## Adjusting share of Cd replaced by Zn to set the density of Cd4TeSe2S (Pmm2)

The aim was a density of 5.40 g/cm³ for Cd4TeSe2S (Pmm2), with a tolerance of 0.03 g/cm³, reached by varying the share of Cd replaced by Zn. All runs were done in LAMMPS at the Stillinger-Weber level. Runs were available for 0, 25, 50, 75 and 100 %, and only for these.

The search began at 25 %, which gave 5.53 g/cm³. Too high so far. The direction could not be told from one run, so a run at 50 % was added, which gave 5.42 g/cm³. This lay close enough to 5.40 g/cm³, and the search was ended after two runs.